At what pressure does HfSe2 (CdI2 type) reach a lattice parameter a of 3.70 Å, to within 0.01 Å? To find out, we run PBE+D3(BJ) calculations in GPAW at several settings. Calculations are possible at 0, 1, 2 and 4 GPa, and at no other settings.

To begin, we calculate at 0 GPa. The result is 3.72 Å.

The result so far is too high. Since pressure usually shortens the lattice parameters, the next run moves to 2 GPa, which gives 3.68 Å.

A straight line through the last two runs reaches the target at about 1.0 GPa. The nearest available setting is 1 GPa, which gives 3.70 Å.

This meets the target within the tolerance. The search took three runs in total.